This search sought the biaxial strain in the (001) plane giving MnAl (P4/mmm) a mean nearest-neighbour distance of 2.5361 Å, within 0.0005 Å. All runs used PBEsol with VASP. Runs were possible only at -1.2, 0, +1.2 and +2.4 %.

The search started at +2.4 %, which gave 2.5456 Å.

The value so far was too high. Since stretching a crystal usually moves its atoms apart, the next run used +1.2 %, which gave 2.5413 Å.

A linear estimate from the last two runs put the target near -0.3 %. The run at 0 %, the closest setting available, gave 2.5379 Å.

The result moved toward the target but fell short. A run further on, at -1.2 %, gave 2.5364 Å.

The result fell inside the tolerance, so no further runs were made. The search took four runs.

Below is the full sequence of runs, given in the order they were performed.

```
strain (%)  mean nearest-neighbour distance (Å)
2.4                                      2.5456
1.2                                      2.5413
0                                        2.5379
-1.2                                     2.5364
```